**Searching point defects in crystals that contain zinc for a chosen gap between filled and empty levels**

The aim is to find, among 15 point defects in crystals that contain zinc, a crystal with a gap between filled and empty levels of 1.648 eV, allowing 0.200 eV. Calculations with HSE06 in VASP 6.6.1 are done for one candidate after another.

The change in volume per atom of every candidate is already known from earlier calculations and is collected below.

| candidate | crystal structure | defect | change in volume (%) |
|---|---|---|---|
| ZnSe | zinc blende | Hg-doped, cell of 54 atoms | 1.0 |
| ZnSnSb2 | I-42d | Ge-doped, cell of 40 atoms | −1.0 |
| ZnSiP2 | I-42d | 25% Sn | 4.7 |
| ZnS | P6_3mc | Ge-doped, cell of 32 atoms | 2.9 |
| Zn2Si2As3P | C2 | Ge-doped, cell of 32 atoms | 1.1 |
| MgZnSe2 | Cm | Ni-doped, +0.8% biaxial strain in the (10-10) plane, cell of 32 atoms | −0.3 |
| ZnCdSn2As4 | I-4 | Al-doped, cell of 40 atoms | 0.9 |
| Zn2PN3 | Cmc2_1 | 25% Sb | 5.9 |
| ZnSiO3 | R-3 | 25% Sn | 7.0 |
| ZnSnP2 | I-42d | 25% Br | 3.3 |
| MgZnO2 | I-42d | 25% Li, +0.75% biaxial strain in the (001) plane | −0.8 |
| ZnHgSeS | Cm | 25% Au, −3% biaxial strain in the (10-10) plane | 1.4 |
| ZnTe | zinc blende | 12.5% Cl | −0.2 |
| KZn2BBr2O3 | R32 | Cd-doped, cell of 63 atoms | 1.3 |
| InGaZnO4 | R3m | Sb-doped, cell of 28 atoms | 1.8 |

Earlier results for point defects in crystals that contain zinc show that those with a larger change in volume per atom mostly have a larger gap between filled and empty levels. This trend guides the choice among the candidates.

Starting with ZnSiP2 with 25% Sn, we obtain a gap between filled and empty levels of 2.029 eV. Being above the target, this result leads us to Ge-doped ZnS, which has a smaller change in volume per atom of 2.9 %. The calculation returns 1.742 eV. The value for Ge-doped ZnS, 1.742 eV, lies close enough to 1.648 eV, which concludes the search after two runs.